The target is a maximum zone-centre phonon frequency without LO shift of 342 cm⁻¹, within 20 cm⁻¹, and the candidates are 13 crystals of three elements. Calculations with GFN1-xTB in tblite are run for one of them at a time. From earlier calculations we already know the bulk modulus of every candidate. They are collected here.

| candidate | structure | bulk modulus (GPa) |
|---|---|---|
| Ge6SnPb | Pm | 60.6 |
| Si5SnC6 | P31m | 192.8 |
| Si2GeSn3 | P3m1 | 67.5 |
| Be4Te3Se | P-4m2 | 86.3 |
| V4CN3 | Pm-3m | 183.4 |
| Ti7MoN8 | P2/m | 193.1 |
| Si5PbC6 | P3m1 | 183.8 |
| SiGe8Sn | Cm | 70.2 |
| SiGe4Sn5 | Cm | 65.0 |
| SiGe3Sn6 | R3m | 57.4 |
| B4AsP3 | R3m | 161.1 |
| Ga5As4N | Imm2 | 61.2 |
| Ga2In3P5 | R3m | 70.2 |

Among crystals of three elements, a higher bulk modulus has mostly gone with a higher maximum zone-centre phonon frequency without LO shift in earlier results. We use this to decide which candidate to try.

The first candidate is Ti7MoN8, and its maximum zone-centre phonon frequency without LO shift comes out as 439 cm⁻¹. That is too high, so we turn to a crystal with a lower bulk modulus: B4AsP3, whose bulk modulus is 161.1 GPa. It gives 774 cm⁻¹. With B4AsP3, the value went the wrong way despite the rule of thumb. Evidently the bulk modulus is not the only factor, and the search goes on. Since the value is too high, we pick a candidate with a lower bulk modulus. That is SiGe3Sn6, at 57.4 GPa, which yields 348 cm⁻¹. So this is the crystal in question, and no further candidates need to be checked.